The question is at which strain along [001] under uniaxial stress the density of Ta4VCN4 (Cm) comes to 13.05 g/cm³, within 0.02 g/cm³. It is settled by PET-MAD-S 1.6 calculations run in UPET. We can run at -3, -1.5, 0, +1.5 and +3 %, nothing in between.

Starting at 0 %: 13.29 g/cm³.

Next run: +3 %, chosen because the value is too high and stretching a crystal usually lowers its density. It gives 13.05 g/cm³.

Close enough to 13.05 g/cm³, and the search stops here.